## The biaxial strain in the (111) plane at which HgSe (zinc blende) attains a given in-plane stress

The task is to find the biaxial strain in the (111) plane that brings the in-plane stress of HgSe (zinc blende) to 0.9 GPa, within 0.2 GPa, with r2SCAN calculations in VASP. No settings other than -2.4, -1.2, +1.2 and +2.4 % were accessible to the calculations.

At -1.2 %, the first run yields -1.0 GPa.

It is known that more stretching needs more tensile stress. As the current value is too low, the next run uses +1.2 % and gives 1.0 GPa. This falls within the tolerance, which concludes the search.